Calculations with Stillinger-Weber in LAMMPS are used to find the share of Cd replaced by Zn at which the lattice parameter c of Cd3Se2S (R3) comes to 19.751 Å, to within 0.050 Å. Calculations are available only at 0, 16.7, 66.7, 83.3 and 100 %.

The first run, at 66.7 %, gives 19.841 Å. The value lies above the target, but with only one point the direction in which to proceed is undetermined. A run at 16.7 % gives 20.484 Å. The change went in the wrong direction, so the search turns to the opposite side. At 83.3 % the value is 19.611 Å. The search ends without a setting that satisfies the tolerance. Settings 66.7 % and 83.3 % are neighbours, and the target of 19.751 Å lies between their results. Of these, 66.7 % comes closest, at 19.841 Å. Interpolating linearly, the target would be reached near 73 %.